The volume per atom of CaZn2Sb2 (P-3m1) as a function of biaxial strain in the (0001) plane

For CaZn2Sb2 (P-3m1), we seek the biaxial strain in the (0001) plane that brings the volume per atom to 26.109 Å³, allowing a deviation of 0.020 Å³. The values come from SevenNet 0.13.0 calculations with SevenNet-l3i5. Calculations are available at -1.5, -1, -0.5 and 0 % and at no other settings.

We begin at 0 %, where the calculation yields 26.230 Å³. So far the result is too high. It is known that stretching a crystal usually gives it more volume, and this points the search toward -0.5 %. The value there is 26.096 Å³. Here the result agrees with the target of 26.109 Å³ to within the tolerance, and the search closes after two runs.